**Adjusting pressure to reach a chosen volume per atom for SiS2 (Ibam)**

For SiS2 (Ibam), at which pressure does the volume per atom come to 19.347 Å³ within 0.300 Å³? This is settled by PBE+D3(BJ) calculations in VASP 6.6.1. Worth bearing in mind that runs are limited to 0, 2, 4 and 8 GPa.

At 8 GPa the calculation returns 18.366 Å³.

4 GPa was chosen next because pressure lowers the volume per atom and the last value was too low. It comes out at 20.021 Å³. Closing this one unmatched. 4 GPa is the closest result (20.021 Å³), but like its neighbour it sits outside the tolerance. Since 19.347 Å³ lies between the results for 4 GPa and 8 GPa, a straight-line estimate puts it at about 5.6 GPa.